Search among films with (010) faces for a target minimum direct gap

The aim is to find, among 11 films with (010) faces, one with a minimum direct gap of 2.100 eV within 0.080 eV. Candidates are calculated one at a time with optB88-vdW in CP2K 2026.2.

From earlier calculations, the candidates have the following values of mean nearest-neighbour distance.

| candidate | crystal structure | film | mean nearest-neighbour distance (Å) |
|---|---|---|---|
| HfSnO4(010) | – | 7 Å, O at the surface | 2.009 |
| ZrTiO4(010) | P2_12_12 | 12.8 Å | 1.924 |
| CsI3(010) | Pnma | 10.2 Å | 3.207 |
| LaCO(010) | C2/m | 5.9 Å | 1.965 |
| Sc2GeTe2Se2(010) | Imm2 | 8.7 Å | 2.688 |
| PtI2(010) | P2_1/c | 12.8 Å | 2.649 |
| RbAuI3(010) | C2/m | 11.8 Å | 2.897 |
| Hf3Sn3Se4O8(010) | – | 7 Å, Se at the surface | 2.154 |
| Li2O(010) | Pnma | 4.6 Å | 1.840 |
| Hf3Sn3S4O8(010) | – | 7 Å, S at the surface | 2.123 |
| Al4SbAs2P(010) | Cm | 4.1 Å | 2.403 |

Earlier results for films with (010) faces show that those with a larger mean nearest-neighbour distance mostly have a smaller minimum direct gap. This guides the choice of candidates.

The first candidate is LaCO(010), whose minimum direct gap comes out as 2.911 eV. The value lies above the target. The next candidate has a larger mean nearest-neighbour distance: Al4SbAs2P(010), at 2.403 Å, which gives 2.127 eV. This lies within the tolerance of the target, and the crystal is the one looked for. The search ends after two runs.